The 12 films that contain aluminium are searched for an ionisation energy of 6.380 eV, within 0.070 eV, by calculating one candidate at a time with PBEsol in VASP.

The table lists the band gap of each candidate, as obtained in earlier calculations.

| candidate | crystal structure | film | band gap (eV) |
|---|---|---|---|
| Sc4AlN5(110) | I4/m | 9.8 Å | 0.703 |
| Al5InSeC3S2(10-10) | – | 10 Å, In at the surface | 0.908 |
| Al5As3P2(11-20) | R3m | 5.9 Å | 0.253 |
| AlAuAsBr(010) | Cc | 22.8 Å | 1.587 |
| Al2GaP3(11-20) | P3m1 | 3.9 Å | 2.030 |
| AlGaInP3(010) | Imm2 | 7.9 Å | 1.135 |
| AlInSbP(11-20) | P3m1 | 6.4 Å | 0.709 |
| Al2In3P5(11-20) | R3m | 8.1 Å | 1.297 |
| AlGaInN3(100) | P2_1 | 4.9 Å | 0.813 |
| Al2Ga3Sb4P(100) | Imm2 | 4.2 Å | 0.532 |
| AlHO2(010) | Pnma | 7.1 Å | 3.919 |
| Al3Ga2AsP4(010) | Cm | 7.8 Å | 1.169 |

Earlier results for films that contain aluminium show that a larger band gap mostly goes with a higher ionisation energy. This guides the choice among the candidates. AlGaInN3(100) comes first and gives 5.163 eV. Since the value is too low, the search moves to a larger band gap: Al2GaP3(11-20) (2.030 eV), giving 5.885 eV. This is too low, so a crystal with a larger band gap comes next: AlHO2(010), with 3.919 eV. It gives 6.543 eV. Band gap of the wanted crystal, as inferred from the results and the search rule: between 2.030 eV and 3.919 eV. No untried candidate lies in this range, so the search stops here. The closest value, 6.543 eV, belongs to AlHO2(010).